The band gap of 14 crystals of space group C2/c is calculated one by one with PBEsol in VASP 6.6.1 until one comes to 1.45 eV within 0.20 eV.

Known formation energy of the candidates, from earlier calculations:

```
candidate  formation energy (eV/atom)
Pd3Ir                           0.074
MgZnGe2O6                      −1.947
FeCo3                           0.029
ScInSi2O7                      −2.807
Li2CS3                         −0.507
NaLiV2O6                       −2.387
TiTa2W                          0.001
NiPd3                           0.038
NaZnBO3                        −1.954
LiMgBO3                        −2.505
AuSi2Sb2                        0.120
LiInSi2O6                      −2.510
ZnSe2O5                        −1.006
Pb2TeO5                        −1.226
```

The candidates are crystals of space group C2/c. Earlier results for crystals of space group C2/c indicate that a higher formation energy mostly comes with a smaller band gap, and this guides which candidate is tried. The search begins with MgZnGe2O6, whose band gap comes out at 2.37 eV. Above target, so a higher formation energy is needed. Pb2TeO5, at −1.226 eV/atom, gives 2.05 eV. This is too high, so a crystal with a higher formation energy is next: ZnSe2O5, with −1.006 eV/atom. It gives 3.00 eV. The result for ZnSe2O5 moved away from the target, against the rule of thumb, so the formation energy is not all that counts. The search continues. The next candidate, Pd3Ir, has a higher formation energy of 0.074 eV/atom and gives 0.00 eV. By linear estimate from the last two results, the target lies near a formation energy of −0.448 eV/atom. The closest remaining candidate, Li2CS3 at −0.507 eV/atom, gives 1.45 eV. With this result the crystal meets the target of 1.45 eV, after five runs in all.